# Selecting one of the crystals of space group P6/mmm by its volume per atom

One at a time, candidates from 11 crystals of space group P6/mmm are calculated with PBE in VASP 6.6.1, until one shows a volume per atom of 23.51 Å³ within 2.00 Å³. For each candidate, the mean atomic mass is already known:

| candidate | mean atomic mass (u) |
|---|---|
| Ag2Cl3F | 56.85 |
| Ca2Pd | 62.19 |
| Sn2TeO | 95.25 |
| NiF | 38.85 |
| Rb3AlAs2 | 72.20 |
| MgGe2N2 | 39.52 |
| B3C | 11.11 |
| Hf4C | 145.19 |
| RbBaSi2 | 69.74 |
| K3Te2 | 74.50 |
| Hf2MnS3 | 84.68 |

Earlier results for crystals of space group P6/mmm show that those with a higher mean atomic mass mostly have a larger volume per atom. This guides the choice of the next candidate. First, Rb3AlAs2 is calculated. Its volume per atom is 65.43 Å³. Since the value is too high, the search turns to a lower mean atomic mass, choosing B3C (11.11 u). It gives 7.36 Å³. A straight line through the last two results puts the target at a mean atomic mass of about 28.10 u. Among the crystals left, NiF comes nearest, at 38.85 u, and gives 11.18 Å³. The result is below the target. The next candidate, Ca2Pd, has a higher mean atomic mass of 62.19 u and gives 24.94 Å³. With this result the target is met, and the search among the crystals is complete.